Which of these 11 films that contain gallium has an ionisation energy of 5.5 eV, within 0.1 eV? We find out by calculating one candidate after another with PBEsol in GPAW. For every candidate, the mean nearest-neighbour distance is available from earlier calculations. They are listed below.

```
candidate          crystal structure                    film  mean nearest-neighbour distance (Å)
AlGa2As2P(11-20)                P3m1                   6.0 Å                                2.404
AlGa2Sb2As(11-20)               P3m1                   6.4 Å                                2.554
Ga2SbAs(11-20)                  P3m1                   8.3 Å                                2.490
GaAlAs2(11-20)                  P3m1                  12.0 Å                                2.440
GaTlTe2(101)                  I4/mcm                  10.5 Å                                2.755
AlGa2As3(100)                   Imm2                   8.1 Å                                2.446
Ga4Se5S(010)                       –  12 Å, S at the surface                                2.346
Ga3In2SbAs4(010)                  Cm                   6.3 Å                                2.510
CsGaSe3(010)                  P2_1/c                  19.2 Å                                2.633
Ga3SbAs2(100)                   Imm2                   6.2 Å                                2.490
Ga2InAs3(11-20)                 P3m1                   8.2 Å                                2.479
```

In earlier results for films that contain gallium, mean nearest-neighbour distance and ionisation energy mostly move in opposite directions: a larger mean nearest-neighbour distance, a lower ionisation energy. That tells us where to look.

Starting with AlGa2As3(100), we get an ionisation energy of 5.1 eV. The result is below the target, so we move to a smaller mean nearest-neighbour distance. Ga4Se5S(010) has 2.346 Å and gives 5.5 eV. That settles it. This crystal is the one looked for.